Search of crystals of the CsCl type for a target lattice parameter a

The search covers 11 crystals of the CsCl type. Target: a lattice parameter a of 3.299 Å, tolerance 0.030 Å. Each candidate is calculated separately with PBEsol in Quantum ESPRESSO 7.5.

Each candidate's mean atomic mass is available in advance, as listed:

```
candidate  mean atomic mass (u)
CuAg                      85.71
ZrPd                      98.82
TiCu                      55.71
TlHg                     202.49
TiBe                      28.44
SrTl                     146.00
WMo                      139.90
TiTc                      72.43
TlCl                     119.91
LiBr                      43.42
ZrRh                      97.07
```

For crystals of the CsCl type, earlier results show that those with a higher mean atomic mass mostly have a larger lattice parameter a. The next candidate is chosen on this basis. The search starts with TiCu, which gives 3.036 Å. Since the value falls short of the target, ZrRh is chosen next for its higher mean atomic mass of 97.07 u. Result: 3.253 Å. Joining the last two results by a straight line gives a mean atomic mass of roughly 105.84 u for the target. The closest candidate left is ZrPd, with 98.82 u. It gives 3.308 Å. This is the crystal sought, and the search ends.